Biaxial strain in the (001) plane required for a given band gap in Ba2TiSnO6 (P4/mmm)

For Ba2TiSnO6 (P4/mmm), the biaxial strain in the (001) plane is varied until the band gap comes to 1.330 eV within 0.020 eV. Method: PBE, program: Quantum ESPRESSO 7.5. Calculations can be carried out at 0, +1.5, +3 and +4.5 % and at no other settings.

At 0 %, 1.659 eV is obtained. With the first value too high and the first setting already at the edge of the range, all remaining candidates lie on one side. The run at +1.5 % followed, giving 1.509 eV. The linear estimate is about +3.3 %. Nearest setting: +3 %. Result: 1.338 eV. This is within the tolerance, and the search ends.